**Dependence of the minimum direct gap of RbCl (CsCl type) on the thickness of a film with (110) faces**

The aim is to find the thickness of a film with (110) faces at which the minimum direct gap of RbCl (CsCl type) reaches 4.334 eV, within 0.006 eV. Calculations with PBEsol in GPAW are used to answer this. Calculations are available only at the settings 8.2, 11, 13.7 and 16.5 Å.

Starting at 8.2 Å, the calculation produces 4.233 eV.

The result of the first run, made at an end of the range, is too low. Only settings on one side are left, and 13.7 Å comes next, giving 4.337 eV.

Since this value is within the tolerance of the target value, no further runs are needed.